For YScInN3 (P3m1), the goal is a mean nearest-neighbour distance of 2.3024 Å within 0.0006 Å, and PBEsol calculations in VASP 6.6.1 are used to find the strain along [0001] under uniaxial stress that achieves it. Only the settings -3, -2, -1 and 0 % were available for the calculations, and any answer must be drawn from them.

Starting at 0 %, the calculation returns 2.3065 Å. The value so far was too high. Because stretching a crystal usually moves its atoms apart, the next run used -2 %, which gave 2.2988 Å. A linear estimate from the last two runs points to about -1.1 %, so we run at -1 %, the closest available setting, and obtain 2.3025 Å. That is close enough to the target of 2.3024 Å, and the search is complete after three runs.